This section looks at the volume per atom of BaCaSb4 (Pm). We look for the biaxial strain in the (100) plane where it equals 30.8 Å³, within 0.1 Å³. All runs use PBEsol in VASP 6.6.1. Only the following settings are possible for the runs: -3, -2, -1 and 0 %.

We start at -3 %. The result is 29.9 Å³.

The result was too low, so the setting had to change. From physics, stretching a crystal usually gives it more volume. This points to -2 %, which gave 30.2 Å³.

From the last two runs, a straight line puts the target near 0.0 %. We use 0 %, which is nearest. This gives 30.8 Å³.

This is within the tolerance, and the search is finished.